For Al3In3As4N2 (P3m1), a mean nearest-neighbour distance of 2.2765 Å is targeted, with a tolerance of 0.0006 Å. The pressure is varied, and each setting is calculated with PBEsol in VASP 6.6.1. Runs could be carried out at 0, 0.5, 1 and 1.5 GPa and at no other setting.

The first run, at 0 GPa, gives 2.2846 Å. It is known that pressure usually brings the atoms closer together. With the current value too high, this fixes the side on which the next setting lies. The run at 1 GPa gave 2.2767 Å. With this result, the target of 2.2765 Å is met within the tolerance. The search is complete.